Goal: find which of 13 crystals that contain cadmium has a formation energy of -0.77 eV/atom, within 0.04 eV/atom. Candidates are calculated one at a time with PET-OMat-S in UPET.

Known mean atomic masses of the candidates:

```
candidate,mean atomic mass (u)
Zn4Cd4Te5Se3 (Pm),99
Zn2CdHg3Te3S3 (Cm),110
YCd3Si2 (P6/mmm),80
Sr2CdMoS6 (I4/m),58
ZnCd2HgS4 (Pm),77
CdAg2Pb (F-43m),134
CrCdTe2 (R3m),105
CdNiSb4 (P2_1/c),110
Zn4CdCoAu2 (R-3m),103
MgCd5S6 (P3m1),65
CdSnTeSe (R3m),109
ZnCdHg3Te4Se (Cm),137
Cd2SeS (Pmc2_1),84
```

In earlier results for crystals that contain cadmium, the formation energy is mostly higher where the mean atomic mass is higher. This is used to pick candidates.

The first candidate is Cd2SeS, with a formation energy of -0.63 eV/atom. Since the value is too high, we pick YCd3Si2, whose mean atomic mass is lower at 80 u. The result is 0.11 eV/atom. Contrary to the rule of thumb, YCd3Si2 moved the result away from the target. Mean atomic mass alone does not decide it, and we go on. Since the value is too high, we pick Sr2CdMoS6, whose mean atomic mass is lower at 58 u. The result is -0.97 eV/atom. Linear estimate from the last two results: mean atomic mass about 62 u. Nearest remaining: MgCd5S6, with 65 u, giving -0.78 eV/atom. That matches the target of -0.77 eV/atom, so this crystal is the one sought. The search ends after four runs.